## Setting the minimum direct gap of ScGa2InO6 (R3) through the biaxial strain in the (0001) plane

The goal is a minimum direct gap of 4.247 eV for ScGa2InO6 (R3), within 0.030 eV. We look for the biaxial strain in the (0001) plane that gives it. The runs use mBJ in VASP 6.6.1. All structures had already been relaxed with PBE. The values here were calculated on those structures. There are runs at 0, +1, +2 and +3 %. Those are the only settings we can use.

Start with 0 %. The value comes out at 4.630 eV.

With the extreme setting yielding an excessive value in the first run, the remaining candidates all lie on a single side. The subsequent calculation at +1 % returns 4.459 eV.

A linear estimate from the last two points puts the target near +2.2 %. We run at +2 %, the closest available setting. That gives 4.252 eV.

This is close enough to 4.247 eV. We are done, after three runs.